Calculations with PBEsol in the unnamed code are used to find which of 12 crystals of space group Pmmm that contain oxygen has a maximum zone-centre phonon frequency without LO shift of 778 cm⁻¹. Candidates are taken one by one, and a deviation of up to 4 cm⁻¹ is accepted.

For each candidate, the volume per atom is already known from previous calculations. The table lists these values.

```json
[
  {"candidate": "Zr3NbO8", "volume per atom (Å³)": 10.643},
  {"candidate": "Hf3GeO8", "volume per atom (Å³)": 11.805},
  {"candidate": "BaSrZrPbO6", "volume per atom (Å³)": 14.795},
  {"candidate": "Si3GeO8", "volume per atom (Å³)": 8.243},
  {"candidate": "BaSrZrSnO6", "volume per atom (Å³)": 14.001},
  {"candidate": "TiGe3O8", "volume per atom (Å³)": 9.683},
  {"candidate": "BaSrZrTiO6", "volume per atom (Å³)": 13.233},
  {"candidate": "Ti3GeO8", "volume per atom (Å³)": 10.129},
  {"candidate": "BaSrHfSnO6", "volume per atom (Å³)": 13.881},
  {"candidate": "Ge3SnO8", "volume per atom (Å³)": 10.143},
  {"candidate": "Sr2MnInO5F", "volume per atom (Å³)": 12.760},
  {"candidate": "BaSrHfTiO6", "volume per atom (Å³)": 13.117}
]
```

The search relies on a trend seen in earlier results for crystals of space group Pmmm that contain oxygen. Those with a larger volume per atom mostly have a lower maximum zone-centre phonon frequency without LO shift.

1. The search starts with BaSrZrPbO6, which gives 753 cm⁻¹.
2. That is too low, so the next candidate has a smaller volume per atom: BaSrHfSnO6, with 13.881 Å³. It gives 787 cm⁻¹.
3. By a linear estimate from the last two results, the target lies near a volume per atom of 14.123 Å³. The closest candidate left is BaSrZrSnO6 (14.001 Å³). It gives 779 cm⁻¹.

This crystal meets the target, which ends the search after three runs.